### Adjusting share of Ga replaced by In to reach a set lattice parameter a for GaAlP2 (R3m)

Question: at which share of Ga replaced by In does the lattice parameter a of GaAlP2 (R3m) reach 4.067 Å, within 0.005 Å? Answered by calculations with GFN1-xTB in tblite 0.8.0. Available settings for the runs: 0, 33.3, 66.7 and 100 %. No other values can be run.

The first calculation, at 0 %, yields 3.959 Å.

The starting setting was the end of the available range, and its value was too low. The search can move in one direction only. Next: 33.3 %, giving 3.988 Å.

Not yet far enough. Continuing in the same direction to 100 % gives 4.067 Å.

The target was 4.067 Å, and this result is within tolerance. Done.